For GaRu (CsCl type), we want the pressure at which its Fermi velocity equals 5.10 ×10⁵ m/s within 0.01 ×10⁵ m/s. Runs with r2SCAN in the unnamed plane-wave code settle this. Calculations were possible only at 0, 1.5, 3, 4.5 and 6 GPa.

Our first run is at 0 GPa, and it comes out at 4.97 ×10⁵ m/s. Because the starting setting was already at the edge of the range, a result that is too low leaves the search with only one direction to move in. Trying 1.5 GPa next gives 5.00 ×10⁵ m/s. From the last two runs, a linear estimate gives about 6.5 GPa. We take the nearest available setting, 6 GPa, and obtain 5.10 ×10⁵ m/s. That is close enough to the target of 5.10 ×10⁵ m/s, and the search stops after three runs.